**A search for a wanted density among crystals that contain sulfur**

Which of 8 crystals that contain sulfur has a density of 6.24 g/cm³, within 0.10 g/cm³? Calculations in VASP with rev-vdW-DF2 answer this, one candidate after another.

Before the search, the mean atomic mass is known for all candidates. Here are the values.

| candidate | mean atomic mass (u) |
|---|---|
| CuS (zinc blende) | 47.80 |
| GaInGe2S5 (P3m1) | 54.46 |
| Nb2TeSe2S (P3m1) | 83.90 |
| ZnPbS2 (Cm) | 84.17 |
| Sc2Ge2Te4S (R3m) | 86.40 |
| NbFeSe2S2 (P2/m) | 61.80 |
| ReMoTe2S2 (Pmn2_1) | 100.25 |
| W4Se5S3 (P3m1) | 102.20 |

Earlier results for crystals that contain sulfur show a pattern. Those with a higher mean atomic mass mostly have a higher density. This guides our choice among them.

The first candidate is W4Se5S3. Its density comes out at 8.66 g/cm³. The result is too high. The search moves to a lower mean atomic mass. The next candidate is NbFeSe2S2, at 61.80 u. It yields 5.49 g/cm³. This is below the target. A higher mean atomic mass should help. Nb2TeSe2S has a mean atomic mass of 83.90 u, and its result is 6.20 g/cm³. The value meets the target of 6.24 g/cm³. The search ends with this crystal.